Finding the pressure that gave ZrGeO4 (Cmmm) a set lattice parameter c

Goal: a lattice parameter c of 3.067 Å (within 0.001 Å) for ZrGeO4 (Cmmm), to be reached by adjusting the pressure. All runs used PBEsol in CP2K. We could run the calculations at 0, 1.5, 3, 4.5 and 6 GPa, and at no other settings.

The first run, at 0 GPa, gave 3.082 Å.

Result too high. Because pressure usually shortens the lattice parameters, the search moved to 1.5 GPa, which returned 3.077 Å.

The last two results, joined by a straight line, put the target near 4.5 GPa. The next run was at 4.5 GPa, the closest available, and gave 3.067 Å.

That met the target within the tolerance. The search was closed after three runs.

The runs were as follows, in the order they were done.

| pressure (GPa) | c (Å) |
|---|---|
| 0 | 3.082 |
| 1.5 | 3.077 |
| 4.5 | 3.067 |